The runs below search 10 crystals of space group I-4m2 for one with an elastic constant C13 of 90 GPa, within 4 GPa. Candidates are taken in turn, and each is calculated with SevenNet-0 in SevenNet 0.13.0.

The following table lists the candidates together with their formation energy, which earlier calculations had already provided.

| candidate | formation energy (eV/atom) |
|---|---|
| CaMnIrP2 | -0.839 |
| MgGaCd | 0.071 |
| ZrCoRuSi2 | -0.802 |
| Al3As2P | -0.543 |
| ZrVNiSi2 | -0.669 |
| NbAl2Ru | -0.478 |
| AlGa2P3 | -0.501 |
| AlGa2PN2 | -0.507 |
| Zn4CdO5 | -1.366 |
| ScAl2N3 | -1.449 |

Since earlier results for crystals of space group I-4m2 show that those with a higher formation energy mostly have a lower elastic constant C13, the formation energy served as a guide in choosing the next candidate. Calculating Al3As2P first yields an elastic constant C13 of 60 GPa. Being below the target, this calls for a lower formation energy. The next candidate is therefore CaMnIrP2, whose formation energy of -0.839 eV/atom leads to 91 GPa. This crystal is the one that was looked for, and the search stopped here.